The question is which of 16 crystals that contain indium has a band gap of 1.32 eV, within 0.10 eV. The band gap is calculated with mBJ in VASP 6.6.1, one candidate at a time. Before these calculations, the structures had been relaxed with a different method, LDA. The mean atomic mass of each candidate, known in advance, is listed here.

| candidate | structure | mean atomic mass (u) |
|---|---|---|
| AlIn3N4 | Cm | 53.43 |
| VInPb2O6 | P4/mmm | 67.62 |
| ScInO3 | P3m1 | 41.55 |
| Al5InN6 | P-3m1 | 27.81 |
| Al2InP3 | P3m1 | 43.62 |
| Ga3InAs4 | P-4m2 | 77.96 |
| In2Te3 | Cc | 122.49 |
| In3BN4 | Cm | 51.41 |
| Sc3Al2InN6 | C2/m | 32.31 |
| ScGa2InO6 | R3 | 39.52 |
| Zn2AlGa2InO8 | Pm | 38.57 |
| Sc3AlIn2N6 | C2/m | 39.63 |
| GaIn2N3 | P3m1 | 56.90 |
| Al2InSb3 | P3m1 | 89.01 |
| Sc3In2N5 | Immm | 43.45 |
| YSc2In2N5 | R3m | 47.85 |

A rule of thumb from earlier work on crystals that contain indium: where the mean atomic mass is higher, the band gap is mostly smaller. This guides the choice here. First up is ScInO3, with a band gap of 4.07 eV. That is too high, so the next candidate should have a higher mean atomic mass: Al2InSb3, with 89.01 u. It gives 1.38 eV. So this crystal is the one, found after two runs.